# Selecting from films that contain silicon by ionisation energy

Which of 11 films that contain silicon has an ionisation energy of 4.62 eV, within 0.10 eV? The ionisation energy is calculated for one candidate at a time with r2SCAN in the unnamed plane-wave code. Earlier calculations give the following values of band gap for the candidates.

| candidate | crystal structure | film | band gap (eV) |
|---|---|---|---|
| SiO2(10-10) | P3_121 | 5.7 Å | 4.1 |
| SiGe(11-20) | P-6m2 | 11.7 Å, H-capped | 1.3 |
| Al2SiGeO7(010) | Cm | 11.8 Å | 3.7 |
| Mg4SiGe(101) | P4/mmm | 3.6 Å | 1.1 |
| SiGeN2O(100) | P2_1 | 9.5 Å | 3.5 |
| SiS2(110) | I-42d | 13.6 Å | 2.8 |
| Cu2SiS3(100) | Cmc2_1 | 5.4 Å | 1.7 |
| SrCu2SiS4(100) | I-42m | 9.2 Å | 1.7 |
| Ag2SiTe3(010) | Cmc2_1 | 7.6 Å | 1.3 |
| Ag2SiSe3(100) | Cmc2_1 | 18.0 Å | 1.4 |
| CdAg2SiS4(100) | I-42m | 8.3 Å | 0.5 |

For films that contain silicon, earlier results point to a trend: a larger band gap mostly comes with a higher ionisation energy. The choice of candidates follows it.

First comes SiGeN2O(100), whose ionisation energy comes out as 6.97 eV. This is too high, so a crystal with a smaller band gap comes next: Cu2SiS3(100), whose band gap is 1.7 eV. It gives 5.27 eV. Linear estimate from the last two results: a band gap of about 1.0 eV. Nearest among those left is Mg4SiGe(101) with 1.1 eV. Its result is 3.62 eV. According to a straight line through the last two results, the target corresponds to a band gap near 1.5 eV. Ag2SiSe3(100), whose band gap of 1.4 eV is closest among those left, yields 5.58 eV. Too high. Moving to a smaller band gap, the next choice is SiGe(11-20) (1.3 eV), which yields 4.60 eV. The target of 4.62 eV is met within the tolerance by this crystal, and no further candidates are needed.